This search looks for the pressure at which the density of NiCu2Ag3Sn2 (R3m) equals 9.87 g/cm³, with a tolerance of 0.06 g/cm³. The calculations are done with PBEsol in VASP. Runs can be performed at 0, 4, 8 and 12 GPa and at no other settings.

A first calculation at 0 GPa yields 9.72 g/cm³. The current result is too low, and pressure raises the density. This points to 4 GPa as the next setting. The run there gives 10.04 g/cm³. No setting meets the tolerance. The target of 9.87 g/cm³ lies between the results for 0 GPa and 4 GPa, which are neighbouring settings, but neither result is close enough. The closer is 0 GPa, with 9.72 g/cm³. A straight line between the two results reaches the target at about 1.9 GPa.